## The electron affinity of BN (Fmm2) as a function of number of layers

The task is to find the number of layers at which BN (Fmm2) has an electron affinity of 1.678 eV, to within 0.030 eV. The calculations use rev-vdW-DF2 in VASP. The choice of settings is limited to 1, 2, 3 and 4 layers.

The first run, at 3 layers, gives 2.089 eV. Since the value is too high and the direction is unknown, we try 2 layers. This gives 1.831 eV.

Still on the same side of the target, we go on to 1 layer. This gives 1.690 eV. The value is close enough to the target, so the search ends after three runs.